I searched 13 crystals that contain aluminium for a band gap of 3.20 eV, allowing 0.10 eV either way, calculating one candidate at a time with revPBE in FLEUR. I took the crystal structures as relaxed with PBE and did not relax them again. Here are the candidates with their mean atomic mass, which I had before the search.

| candidate | mean atomic mass (u) |
|---|---|
| Mg2TaAlO6 (Fm-3m) | 35.3 |
| Al3NiCu (P3m1) | 40.6 |
| AlGaAsN (R3m) | 46.4 |
| MgZrAl2O6 (R32) | 26.5 |
| SrMgTaAlO6 (F-43m) | 41.6 |
| AlInCu2O4 (P-3m1) | 41.6 |
| La2Al8Ni (P4/mmm) | 50.2 |
| ScAlGaInO6 (R3) | 35.2 |
| NbAl (Cmmm) | 59.9 |
| LuYAl2O6 (P-3m1) | 41.4 |
| AlB3N4 (R3m) | 14.4 |
| AlCu (WC type) | 45.3 |
| Al3NiPt (P3m1) | 66.9 |

I chose candidates using a trend from earlier results for crystals that contain aluminium. Within this group, a higher mean atomic mass is mostly accompanied by a smaller band gap.

The search began with La2Al8Ni, which gave a band gap of 0.00 eV.

Too low. I picked MgZrAl2O6 next, with a lower mean atomic mass of 26.5 u, and obtained 3.78 eV.

From a linear estimate through the last two results, the target lies near a mean atomic mass of 30.1 u. The closest remaining candidate is ScAlGaInO6, at 35.2 u. It gave 3.24 eV.

This crystal is the one I was looking for, so the search ends here.